**Which of the crystals of space group P4/mmm that contain lead has the elastic constant C11 we need**

Here is the search for an elastic constant C11 of 51 GPa, within 10 GPa, among 15 crystals of space group P4/mmm that contain lead. The elastic constant C11 was calculated for one candidate at a time, with MACE-MPA-0 in MACE 0.3.16.

For each candidate, the mean nearest-neighbour distance is known from earlier work, and I've listed it below.

```
candidate	mean nearest-neighbour distance (Å)
Ti2MnPbO6	2.1096
Cs2SnPbCl6	3.0665
Ba4Zr5PbO15	2.2954
YPbPSe	2.9646
NaPbO2	2.3054
TiPbTeO2	2.3774
Sr2Hf3PbO9	2.2381
Sc2CoPb	2.8270
NaPb	3.4156
HfRuPb2O6	2.1854
TiSnPb2O6	2.1526
Ge3PbTeSe3	2.9490
BaSrPb2O6	2.3346
HfTaPb2O6	2.2208
AlPb2SbO6	2.1237
```

Within crystals of space group P4/mmm that contain lead, earlier results point to a lower elastic constant C11 for those with a larger mean nearest-neighbour distance in most cases, so I used that as a guide.

The first candidate was Sr2Hf3PbO9, with an elastic constant C11 of 327 GPa. Being above the target, this pointed towards a larger mean nearest-neighbour distance, so I took NaPb next, with a mean nearest-neighbour distance of 3.4156 Å, and got 48 GPa. This crystal fits the target, so no further candidates needed checking.